Finding a chosen substitution energy among point defects in crystals that contain silicon

Here we look for a crystal among 11 point defects in crystals that contain silicon with a substitution energy of 6.723 eV, within 0.200 eV, calculating the substitution energy with HSE06 in the unnamed plane-wave code candidate by candidate. Earlier calculations already give the distance to the site's neighbours for every candidate, as listed here.

```
candidate,crystal structure,defect,mean distance to neighbours (Å)
Ni3Si,Cu3Au type,"Bi-doped, cell of 32 atoms",2.584
WSi2,I4/mmm,"Bi-doped, cell of 48 atoms",2.733
CoSi2,fluorite,"Nb-doped, cell of 24 atoms",2.339
SiC,zinc blende,"Cd-doped, cell of 54 atoms",2.155
Sc5Si3,P6_3/mcm,"Zr-doped, cell of 48 atoms",2.842
Mg2Si,antifluorite,"Sn-doped, cell of 48 atoms",2.852
Zr3SiGe2N8,Imm2,"In-doped, cell of 28 atoms",2.242
WMoSi2Ge2,Amm2,"Zr-doped, cell of 36 atoms",2.710
Ta5Si3,I4/mcm,"In-doped, cell of 32 atoms",2.852
NiSi2,fluorite,"As-doped, cell of 24 atoms",2.534
TaSi4C5,P3m1,"Bi-doped, cell of 40 atoms",2.399
```

As a guide, earlier results show that point defects in crystals that contain silicon with a larger distance to the site's neighbours mostly have a lower substitution energy.

The first crystal calculated is Bi-doped WSi2. Its substitution energy is 4.560 eV. Since the result is below the target, a crystal with a smaller distance to the site's neighbours comes next. As-doped NiSi2, at 2.534 Å, gives 4.559 eV. With As-doped NiSi2, the result went the wrong way. The distance to the site's neighbours alone does not decide the outcome, and the search carries on. To bring the value up, a crystal with a smaller distance to the site's neighbours is needed. Nb-doped CoSi2, with a distance to the site's neighbours of 2.339 Å, gives 0.626 eV. Against the rule of thumb, Nb-doped CoSi2 ends up further from the target. Clearly the distance to the site's neighbours is not the only thing that matters here, so the search continues. To bring the value up, a crystal with a smaller distance to the site's neighbours is needed. Cd-doped SiC, with a distance to the site's neighbours of 2.155 Å, gives 6.597 eV. This crystal is within the tolerance, and the search is complete.